Search over biaxial strain in the (001) plane for a wanted volume per atom in ZrTi2PtSi4 (Pm)

Runs with PBEsol in VASP are to find the biaxial strain in the (001) plane at which the volume per atom of ZrTi2PtSi4 (Pm) is 15.132 Å³, within 0.004 Å³. Only -1.5, -1, -0.5 and 0 % are available as settings.

Run 1, at 0 %, gives 15.189 Å³. The result so far is too high, and stretching a crystal usually gives it more volume. −1 % is therefore next and gives 15.132 Å³. This lies within tolerance. No further runs are needed.